Calculations with PBE in VASP 6.6.1 serve to determine the biaxial strain in the (110) plane at which AlGaNi2 (P4/mmm) reaches a strain normal to the plane of -2.6 %, within 0.3 %. Calculations can be carried out only at the following settings: -2, -1, +1 and +2 %.

The first run, at -1 %, gives 1.5 %. It is known that a crystal that is stretched in a plane usually gets thinner across it. With the current value too high, the search moves to +1 %, and the run returns -1.4 %.

The last two runs, joined by a straight line, put the target near +1.8 %. +2 % is the closest available setting and gives -2.7 %. This meets the target of -2.6 % within the tolerance, and no further runs are needed after three runs.